Here the question is which crystal among 9 crystals of space group Cmmm that contain ruthenium reaches a density of 9.612 g/cm³, within 0.200 g/cm³. We calculate the density candidate by candidate with MACE-MPA-0 in MACE.

To guide the choice, the table below lists the mean atomic mass of each candidate, which is already known.

```
candidate   mean atomic mass (u)
NbIr2RuO8                   58.9
AgRu3                      102.8
Al8Cu6IrRu                  55.7
Sr4TiRuO8                   44.8
Ca4TiRuO8                   31.2
Ni3RuSi8                    41.8
CoNi2Ru                     69.3
Ba4TiRuO8                   59.0
IrRu3O8                     52.0
```

We can guide the search with a trend seen in earlier results for crystals of space group Cmmm that contain ruthenium: where the mean atomic mass is higher, the density is mostly higher as well. The calculation for Al8Cu6IrRu, our first candidate, yields 6.975 g/cm³. That falls short of the target, so we move to Ba4TiRuO8, which has a higher mean atomic mass of 59.0 u. The calculation gives 6.165 g/cm³. Contrary to the rule of thumb, Ba4TiRuO8 takes us further from the target. Clearly the mean atomic mass does not decide everything, and the search goes on. Because the value is below the target, we look for a higher mean atomic mass and take AgRu3 (102.8 u). Its result is 11.715 g/cm³. Because the value is above the target, we look for a lower mean atomic mass and take CoNi2Ru (69.3 u). Its result is 9.707 g/cm³. The search among the crystals is complete, since this one meets the target of 9.612 g/cm³.